The question was which of 11 crystals that contain indium has an elastic constant C44 of 41.0 GPa, to within 1.0 GPa. I calculated the elastic constant C44 for one candidate at a time with SevenNet-l3i5 in SevenNet. Earlier calculations already give us the mean nearest-neighbour distance for every candidate, listed here:

| candidate | structure | mean nearest-neighbour distance (Å) |
|---|---|---|
| GaInAsN | P3m1 | 2.164 |
| InCoAu | P6_3/mmc | 2.674 |
| In2TlP3 | P3m1 | 2.581 |
| ScAlGaInSe6 | R3 | 2.606 |
| Al2In4As3P3 | P3m1 | 2.532 |
| In3AsP2 | P3m1 | 2.593 |
| AlIn4Sb5 | R3m | 2.816 |
| VInSi2O8 | I-4m2 | 1.713 |
| ScInO3 | cubic perovskite | 2.202 |
| GaInBi2 | P4_2/nmc | 3.072 |
| AlInCu3O6 | R3m | 1.956 |

For crystals that contain indium, previous results suggest that where the mean nearest-neighbour distance is larger, the elastic constant C44 is mostly lower. I let that guide the search.

Al2In4As3P3 was calculated first and gave an elastic constant C44 of 25.6 GPa. With the result too low, I turned to AlInCu3O6, which has a smaller mean nearest-neighbour distance (1.956 Å), and obtained 8.7 GPa. AlInCu3O6 went the wrong way, contrary to the rule of thumb, which shows that the mean nearest-neighbour distance is not the whole story. Since the result is below the target, I picked VInSi2O8, whose mean nearest-neighbour distance is smaller, at 1.713 Å. It came out at 40.3 GPa. So the answer is VInSi2O8, at 40.3 GPa, found in three runs.